Which of 12 crystals of space group Amm2 had a density of 5.4 g/cm³, to within 0.2 g/cm³, was determined by calculating one candidate at a time with PBE in VASP 6.6.1. The candidates and their known values of mean atomic mass were as follows.

| candidate | mean atomic mass (u) |
|---|---|
| HfWSi4 | 79 |
| HfTiFe2H2 | 57 |
| Ti2TaRu3Ge3 | 89 |
| TiAl | 37 |
| Ba3Mg2Zr3Sb10 | 108 |
| BaZrGa2Pb2 | 130 |
| BaSrCu2O4 | 52 |
| LaNiC2 | 55 |
| YZr2Al3Ni3 | 59 |
| Sr2Zr2As3Cl3 | 69 |
| Zn3GaPt3Sn | 121 |
| ZrNbGe2O6 | 43 |

Among crystals of space group Amm2, a higher mean atomic mass had mostly gone with a higher density in earlier results, and the candidates were chosen accordingly. The first candidate was ZrNbGe2O6, with a density of 5.0 g/cm³. A result that low called for a higher mean atomic mass. The next candidate, BaSrCu2O4, with a mean atomic mass of 52 u, gave 5.4 g/cm³. With this result, the crystal that had been sought was found after two runs.